**Locating a prescribed work function within a set of films that contain lithium**

The search covers 11 films that contain lithium. The target is a work function of 4.573 eV with a tolerance of 0.050 eV, and each candidate is calculated singly with PBE in CP2K. For each candidate, earlier calculations provide the mean nearest-neighbour distance. They are summarised below.

| candidate | crystal structure | film | mean nearest-neighbour distance (Å) |
|---|---|---|---|
| LiGaNi2P2(100) | – | 8 Å, Ga at the surface | 2.36 |
| Li2Au5(110) | C2/m | 8.0 Å | 2.71 |
| Li3Ag2(11-20) | – | 8 Å, Ag at the surface | 2.68 |
| LiNi2AgP2(100) | – | 8 Å, Ag at the surface | 2.32 |
| Li5Mg2(110) | – | 11 Å, Mg at the surface | 2.88 |
| LiSc(0001) | – | 10 Å, Sc at the surface | 3.05 |
| LiAu(0001) | – | 10 Å, Au at the surface | 2.62 |
| Li5Cd2(110) | – | 11 Å, Cd at the surface | 2.91 |
| LiAg2(0001) | P-3m1 | 6.8 Å | 2.73 |
| Li5Sn2(0001) | R-3m | 19.8 Å | 2.86 |
| Li3Sc2(11-20) | – | 8 Å, Sc at the surface | 3.00 |

In films that contain lithium, the work function and the mean nearest-neighbour distance have mostly varied in opposite directions in earlier results. The search relies on this tendency when choosing candidates.

The first candidate is LiSc(0001). Its work function comes out as 3.848 eV. This result is too low. A crystal with a smaller mean nearest-neighbour distance is taken next. This is LiAg2(0001), with a mean nearest-neighbour distance of 2.73 Å, and it gives 4.193 eV. The last two results define a straight line that meets the target at a mean nearest-neighbour distance near 2.38 Å. The candidate LiGaNi2P2(100), with 2.36 Å, comes closest. The calculation gives 4.813 eV. This result is too high. A crystal with a larger mean nearest-neighbour distance is taken next. This is LiAu(0001), with a mean nearest-neighbour distance of 2.62 Å, and it gives 4.594 eV. With this result the sought crystal is found. The search is complete.